The biaxial strain in the (100) plane is sought at which Sr2TaInO6 (C2/m) has a density of 6.90 g/cm³, with a tolerance of 0.02 g/cm³. Calculations with PBEsol in SIESTA decide the question. Calculations are available only at the following settings: 0, +1, +2 and +3 %.

The search begins at 0 %, where the value obtained is 7.03 g/cm³. Present result: too high. Relevant relation: stretching a crystal usually lowers its density. Next setting: +1 %. Result at +1 %: 6.94 g/cm³. The change was in the correct direction but too small. Continuing to +2 % gives 6.85 g/cm³. None of the available settings gives a result within the tolerance of the target value. The results for +1 % and +2 %, which are neighbours, enclose 6.90 g/cm³. The closer one belongs to +1 % and amounts to 6.94 g/cm³. Linear interpolation places the target at about +1.4 %.